## The minimum direct gap of crystals of space group R3m and the choice of a crystal

We now seek, among 9 crystals of space group R3m, a crystal with a minimum direct gap of 3.0 eV, allowing 0.1 eV. The minimum direct gap is obtained with r2SCAN+SOC in the unnamed plane-wave code for one candidate after another.

The following table gives, for each candidate, the volume per atom obtained in earlier calculations.

```
candidate  volume per atom (Å³)
Al4SbAsP2                 23.17
Mg2TeSe                   29.89
Y2O3                      15.18
Zn2TeSe                   25.63
Ga2O3                     10.19
ZnCdSeS                   24.01
InBN2                     10.55
Al2O3                      9.03
In2O3                     13.42
```

In earlier results for crystals of space group R3m, the crystals whose volume per atom is larger mostly have a minimum direct gap that is smaller. This trend guides the choice.

We begin with InBN2 and obtain 1.2 eV.

The result lies below the target. We therefore turn to a crystal with a smaller volume per atom, namely Al2O3 (9.03 Å³), and obtain 5.1 eV.

A straight line through the last two points meets the target at a volume per atom of about 9.85 Å³. The nearest candidate left, Ga2O3 with 10.19 Å³, gives 2.7 eV.

At this point the search ends without a match. The results so far, together with the rule that guided the search, indicate that the crystal we want should have a volume per atom between 9.03 Å³ and 10.19 Å³. None of the untried candidates falls in that range. The closest result came from Ga2O3, at 2.7 eV.